Among 10 films with (10-10) faces that contain oxygen, I searched for one whose ionisation energy is 7.917 eV to within 0.100 eV. Each candidate was calculated separately with PBE in VASP. Earlier calculations provide the mean nearest-neighbour distance for all candidates. I list them here.

```
candidate          crystal structure                     film  mean nearest-neighbour distance (Å)
KAlMo2O8(10-10)                P-3m1                    4.9 Å                                 1.81
MgZnO2(10-10)                   R-3m                    5.3 Å                                 1.93
Ce2ZrO6(10-10)                 P-3m1                   13.2 Å                                 2.17
HfSiO4(10-10)                 P6_3mc                    5.1 Å                                 1.70
Li3Al2GaO6(10-10)               P31m                    9.3 Å                                 1.78
Zn3CdO4(10-10)                     –  11 Å, Cd at the surface                                 2.00
Zn3S2O(10-10)                      –   10 Å, O at the surface                                 2.14
MgO(10-10)                  P6_3/mmc                    9.1 Å                                 2.00
MgNiO2(10-10)                   R-3m                    3.5 Å                                 1.99
SiO2(10-10)                      R32                    9.3 Å                                 1.62
```

To choose among the candidates, I rely on earlier results for films with (10-10) faces that contain oxygen, which show that those with a larger mean nearest-neighbour distance mostly have a lower ionisation energy.

I began with HfSiO4(10-10), whose ionisation energy I calculated as 7.610 eV. To bring the value up, I picked SiO2(10-10), with a smaller mean nearest-neighbour distance (1.62 Å), and got 7.895 eV. That matches the target of 7.917 eV within the tolerance, so this is the crystal I was after.